## Films with (110) faces selected by their ionisation energy

We ask which of 13 films with (110) faces has an ionisation energy of 5.0 eV, within 0.1 eV. The ionisation energy is calculated with LDA in PySCF, one candidate at a time. Structural relaxation had been carried out beforehand with PBEsol, and these structures were used without change. As a starting point, the following table gives the band gap of each candidate, taken from earlier calculations.

| candidate | crystal structure | film | band gap (eV) |
|---|---|---|---|
| CsI(110) | rock salt | 13.5 Å | 3.29 |
| PbTe(110) | rock salt | 11.4 Å | 0.18 |
| CdSe(110) | zinc blende | 4.3 Å | 1.91 |
| Cd2SeS(110) | – | 8 Å, S at the surface | 0.27 |
| Hg2TeSe(110) | – | 9 Å, Te at the surface | 0.49 |
| CsCl(110) | CsCl type | 8.6 Å | 4.23 |
| GaP(110) | zinc blende | 3.8 Å | 1.73 |
| Pb2TeS(110) | P4/mmm | 12.6 Å | 0.48 |
| InAs(110) | zinc blende | 8.6 Å | 0.80 |
| AgGaS2(110) | I-42d | 4.0 Å | 2.42 |
| Hg2SeS(110) | – | 9 Å, S at the surface | 0.56 |
| SnSe(110) | rock salt | 8.4 Å | 0.62 |
| HgSe(110) | – | 9 Å, Se at the surface | 0.55 |

The choice of candidates is guided by earlier results for films with (110) faces, in which a larger band gap usually came with a higher ionisation energy.

The first candidate is GaP(110), and its ionisation energy comes out as 5.7 eV. Since the value is too high, we move to a crystal with a smaller band gap, namely PbTe(110) at 0.18 eV. Its result is 4.7 eV. A straight line through the last two results puts the target at a band gap of about 0.64 eV. Among the remaining candidates, SnSe(110) comes nearest, at 0.62 eV, and it gives 4.8 eV. As the value is too low, the next candidate should have a larger band gap. For InAs(110), with 0.80 eV, the calculation gives 5.0 eV. Since this result falls within the tolerance, this is the crystal that was sought, found after four runs.